### Selecting from films that contain nitrogen by minimum direct gap

The aim is to find, among 9 films that contain nitrogen, one with a minimum direct gap of 2.429 eV (tolerance 0.100 eV). Candidates are calculated one by one using r2SCAN+D4 in the unnamed plane-wave code. Earlier calculations give the following values of mean nearest-neighbour distance for the candidates:

```
candidate      crystal structure    film  mean nearest-neighbour distance (Å)
Zn2GaNO2(100)             Cmc2_1   9.6 Å                                 1.91
In3P2N(11-20)               P3m1   7.9 Å                                 2.31
Si3N4(0001)               P6_3/m   7.3 Å                                 1.67
AlN(11-20)              wurtzite   9.4 Å                                 1.84
Ga5AsP3N(100)               Imm2   3.8 Å                                 2.17
CsCN(010)                   Amm2  11.5 Å                                 1.87
Al2BN3(100)               Cmc2_1   4.5 Å                                 1.68
Ga2PN(11-20)                P3m1   3.5 Å                                 1.94
Sr2NF(001)                 Fd-3m  10.6 Å                                 2.54
```

Earlier results for films that contain nitrogen show that those with a larger mean nearest-neighbour distance mostly have a smaller minimum direct gap, and this guided the choice of candidates.

First candidate: Al2BN3(100), 2.232 eV. Too low. Moving to a smaller mean nearest-neighbour distance, the search takes Si3N4(0001), at 1.67 Å, which returns 2.409 eV. This crystal is therefore the one sought, and the search ends here.